The question addressed here is at which strain along [001] under uniaxial stress the volume per atom of Sr2TiO4 (I4/mmm) reaches 13.372 Å³, within 0.005 Å³, and it is answered by PBEsol calculations in VASP. Calculations are available only at -1.5, -1, -0.5 and 0 %, so the answer can be given only in terms of these settings.

The search begins at 0 %, where the calculation yields 13.436 Å³.

The value obtained so far is too high, and since stretching a crystal usually gives it more volume, the next run was placed at −1 %, which gave 13.372 Å³. With this value inside the tolerance, the search is complete, having taken two runs in total.